At which share of Pb replaced by Cd does the density of PbTe (rock salt) reach 7.661 g/cm³, within 0.040 g/cm³? Calculations with r2SCAN in the unnamed code are used to answer this question. Within this study, a crystal can be computed at 0, 25, 50, 75 and 100 % only.

The search begins at 75 %, where the result is 7.360 g/cm³. Because the value is below the target and its trend is not yet known, the next run is placed at 25 %. It gives 7.788 g/cm³.

A straight line through the last two runs reaches the target at about 40 %. The nearest available setting is 50 %, which gives 7.573 g/cm³. The target of 7.661 g/cm³ lies between the results for 25 % and 50 %, two settings that sit next to each other, and both fall outside the tolerance. The better of them is 50 %, with 7.573 g/cm³. Were a setting between them available, linear interpolation indicates it would lie near 40 %.